Calculations with r2SCAN+D3(BJ)-ATM+SOC in the unnamed code locate the pressure that brings the density of Al2GaInN4 (P-6m2) to 5.42 g/cm³, within 0.01 g/cm³. Values exist only at 0, 2, 4, 6 and 8 GPa, with no intermediate settings.

The first run, at 0 GPa, gives 5.32 g/cm³.

The result is too low, and because pressure raises the density, the correction points toward 4 GPa. The run there gives 5.44 g/cm³.

The target lies between the results at 0 GPa and 4 GPa, so 2 GPa is tried next, giving 5.38 g/cm³.

The target of 5.42 g/cm³ lies between the results for the adjacent settings 2 GPa and 4 GPa, neither of which is within the tolerance. The search therefore ends without a match. The nearest result, 5.44 g/cm³, belongs to 4 GPa, and linear interpolation places the target at about 3.3 GPa.